Finding the strain along [111] under uniaxial stress that gives ZnTe (zinc blende) the wanted band gap

For ZnTe (zinc blende), the band gap should come to 2.06 eV, within 0.02 eV, and the task is to find the strain along [111] under uniaxial stress that does this. Calculations are made with GLLB-SC in GPAW. Before these calculations, all structures were relaxed with PBEsol. For reference, the settings that can be run are 0, +1, +2 and +3 %. Values in between cannot be computed directly.

The run at +3 % comes out at 1.85 eV. The starting point was the extreme setting, and the value it produced was too low. Because no setting lies further out, the remaining candidates are all on one side. Running +1 % gives 2.03 eV. That moved toward the target without reaching it. Going further, to 0 %, gives 2.11 eV. No setting reaches the target of 2.06 eV within the tolerance. The neighbouring settings 0 % and +1 % give results on either side of it, but neither is close enough. The closest is +1 %, with 2.03 eV. A straight line between the two results reaches the target at about +0.6 %.